**Which pressure brings ZnNiSn2 (P-3m1) to the set lattice parameter c**

Goal: find the pressure at which the lattice parameter c of ZnNiSn2 (P-3m1) reaches 4.94 Å, within 0.01 Å. Calculations with PBEsol in VASP 6.6.1 answer this. Calculations are available at 0, 2.5, 5 and 7.5 GPa and at no other settings.

At 0 GPa the result is 4.98 Å. Current result too high, and pressure usually shortens the lattice parameters, so the search moves to 2.5 GPa. Result: 4.94 Å. This is within the tolerance, so the search ends.